Among 14 crystals of three elements, one is to be found whose cohesive energy equals 3.42 eV/atom within a tolerance of 0.10 eV/atom. The candidates are calculated one after another, with PBEsol in VASP 6.6.1. The calculations were performed on structures previously relaxed with r2SCAN. Values of mean atomic mass, already available for all candidates, are listed here.

```
candidate  structure  mean atomic mass (u)
LiAlTe2         P3m1                  72.3
AlAgO2          R-3m                  41.7
Si4SnC5         P3m1                  29.1
ZnCN2           R-3m                  26.4
TeSO6            R-3                  32.0
CuPN2          I-42d                  30.6
Al3InAs4        Pmm2                  61.9
Cd2SiO4       I4/mmm                  45.3
Ca2MgO3        P-3m1                  25.4
ZnBeSe2          R3m                  58.1
GaAlN2          P3m1                  31.2
InAlN2         P-4m2                  42.5
MgCN2           R-3m                  16.1
LiInTe2         P3m1                  94.2
```

For crystals of three elements, earlier results indicate that the cohesive energy is mostly lower where the mean atomic mass is higher. This trend is used in choosing the next candidate.

1. Cd2SiO4 is calculated first. The result is 4.63 eV/atom.
2. The value lies above the target. A candidate with a higher mean atomic mass is therefore needed, and LiAlTe2, with 72.3 u, is calculated, giving 3.37 eV/atom.

The crystal sought has thus been found, after two runs.